At what biaxial strain in the (0001) plane does the minimum direct gap of AlN (wurtzite) reach 4.416 eV, within 0.020 eV? Calculations with LDA in CP2K 2026.2 answer this. The choice of setting is limited to -0.75, 0, +0.75 and +1.5 %.

Start at 0 %. This gives 4.583 eV. The value is too high. One run cannot tell the direction. We try +0.75 % next and get 4.418 eV. The target is 4.416 eV, and this result lies within the tolerance. We stop here.